# Screening crystals of space group Pmmm for a target Fermi velocity

Calculations with PBEsol in VASP are made one candidate at a time to find which of 14 crystals of space group Pmmm has a Fermi velocity of 2.5 ×10⁵ m/s, within 0.3 ×10⁵ m/s.

The table lists the volume per atom of the candidates, as obtained in earlier calculations.

```
candidate  volume per atom (Å³)
TiTaSi2                  14.816
AlCuRh                   15.711
CoNiSiGe                 11.422
AlCuAg                   17.485
TiCoPtRu                 13.154
CdCu3                    13.399
AlNiCuMo                 12.840
CuAgPdSn                 15.856
MnFePt2                  13.588
NbCoRhRu                 13.383
Co2NiPt                  11.719
FePd2Pt                  14.086
CoAg3                    15.190
ZrWSi2                   15.754
```

Among crystals of space group Pmmm, those with a larger volume per atom have mostly had a higher Fermi velocity in earlier results, and the search uses this as a guide.

Candidate 1 is MnFePt2, and the result is 3.2 ×10⁵ m/s. Too high. Moving to a smaller volume per atom, the next candidate is NbCoRhRu (13.383 Å³), with a result of 4.0 ×10⁵ m/s. Against the rule of thumb, NbCoRhRu moved the result away from the target. The volume per atom is therefore not the only factor, and the search goes on. Since the value exceeds the target, a crystal with a smaller volume per atom is chosen next. This is AlNiCuMo, at 12.840 Å³, which gives 2.6 ×10⁵ m/s. This crystal therefore meets the criterion, and the search stops after three runs.